We want the volume per atom of Al3B5As8 (Cm) to be 17.12 Å³, within 0.05 Å³. The question is which biaxial strain in the (010) plane gives this. Calculations with PET-MAD-S 1.6 in UPET answer it. The allowed settings are -2, -1, 0, +1 and +2 %. We cannot run a calculation at any other setting.

At 0 %, the first calculation gives 17.36 Å³. We have a value that is too high. It is known that stretching a crystal usually gives it more volume. This points to -2 % as the next setting. That run gives 16.84 Å³.

By a linear estimate, the target is reached at about -0.9 %. We take -1 %, the nearest setting. The run gives 17.10 Å³. This is within the tolerance, so the search ends.